Searching crystals of four elements for a given elastic constant C11

Question: which of 8 crystals of four elements has an elastic constant C11 of 214 GPa, within 8 GPa? The elastic constant C11 is calculated with PBE in the unnamed code, one candidate at a time.

From earlier calculations, the candidates have the following formation energies:

```json
[
  {"candidate": "Li3AgBrCl3", "structure": "I4mm", "formation energy (eV/atom)": -1.43},
  {"candidate": "Zn4AlInO7", "structure": "P6_3/mmc", "formation energy (eV/atom)": -1.74},
  {"candidate": "ZrTiPb2O6", "structure": "Fm-3m", "formation energy (eV/atom)": -2.35},
  {"candidate": "Na2TaNbO6", "structure": "P4/m", "formation energy (eV/atom)": -2.57},
  {"candidate": "TiIn2MoO6", "structure": "P4/mmm", "formation energy (eV/atom)": -1.77},
  {"candidate": "Li2TaAsO6", "structure": "R3", "formation energy (eV/atom)": -2.07},
  {"candidate": "HfTiSbP", "structure": "P6_3mc", "formation energy (eV/atom)": -0.96},
  {"candidate": "Al2GaTlSb4", "structure": "P-4m2", "formation energy (eV/atom)": -0.08}
]
```

For crystals of four elements, a higher formation energy has mostly gone with a lower elastic constant C11 in earlier results, and the choice follows this.

1. The first candidate is TiIn2MoO6. Its elastic constant C11 comes out as 286 GPa.
2. Too high, so next a crystal with a higher formation energy: HfTiSbP, at -0.96 eV/atom. It gives 179 GPa.
3. A straight line through the last two results puts the target at a formation energy of about -1.22 eV/atom. Of those left, Li3AgBrCl3 (-1.43 eV/atom) is nearest and gives 43 GPa.
4. Against the rule of thumb, the result for Li3AgBrCl3 lies further from the target. Formation energy alone does not decide the outcome, and the search goes on. To raise the result, the next crystal has a lower formation energy: Zn4AlInO7, -1.74 eV/atom, giving 213 GPa.

This matches the target of 214 GPa, so this crystal is the one sought. The search ends after four runs.